## Finding among films that contain nickel a crystal with a given maximum atomic spin moment

This search looks among 10 films that contain nickel for one whose maximum atomic spin moment equals 0.83 μB, within 0.05 μB. Candidates are calculated one after the other with PW91 in FLEUR. The crystal structures used here were relaxed beforehand with PBE.

Previous calculations have determined the density of states near the Fermi level of each candidate. These values are collected in the table below.

| candidate | crystal structure | film | DOS within 0.2 eV of the Fermi level (states/eV per atom) |
|---|---|---|---|
| MnInNi2(110) | Heusler | 8.6 Å | 0.661 |
| FeNi(110) | – | 9 Å, Fe at the surface | 0.855 |
| Mn2Fe4Ni3(10-10) | – | 10 Å, Mn at the surface | 1.100 |
| Al2Fe3Ni5(110) | – | 9 Å, Al at the surface | 0.791 |
| Mn2Fe3Ni5(110) | – | 9 Å, Mn at the surface | 0.807 |
| Fe3Ni3Pt2(111) | – | 9 Å, Ni at the surface | 0.999 |
| Fe4Ni3Ru2(10-10) | – | 10 Å, Ru at the surface | 1.264 |
| Fe2Ni(001) | I4/mmm | 22.2 Å | 0.870 |
| NiPt(101) | P4/mmm | 17.4 Å | 1.529 |
| MnNi(110) | P4/mmm | 8.3 Å | 0.588 |

In earlier results for films that contain nickel, the maximum atomic spin moment mostly falls as the density of states near the Fermi level rises, so that a higher density of states near the Fermi level goes with a smaller maximum atomic spin moment. The candidates are chosen accordingly.

1. The first crystal to be calculated is FeNi(110), and the result is 2.94 μB.
2. The result is above the target. The search therefore moves to a crystal with a higher density of states near the Fermi level, NiPt(101) (1.529 states/eV per atom), which gives 0.82 μB.

This crystal is the one that was looked for, so the search ends here.